## Adjusting biaxial strain in the (110) plane to reach a target density for WO3 (ReO3 type)

The aim is to find the biaxial strain in the (110) plane at which the density of WO3 (ReO3 type) reaches 6.851 g/cm³, within 0.009 g/cm³. This is determined with PBEsol calculations in Quantum ESPRESSO 7.5. Runs are available at -0.75, 0, +0.75 and +1.5 % and at no intermediate or further settings.

Starting at −0.75 %, the calculated value is 7.037 g/cm³. It is known that stretching a crystal usually lowers its density. With the current value too high, this points to 0 % as the next setting. The run gave 6.973 g/cm³. The straight line through the two most recent results crosses the target at about +1.43 %. At +1.5 %, the nearest setting available, the result is 6.848 g/cm³. This meets the target within the tolerance. The search stops here, with three runs made in total.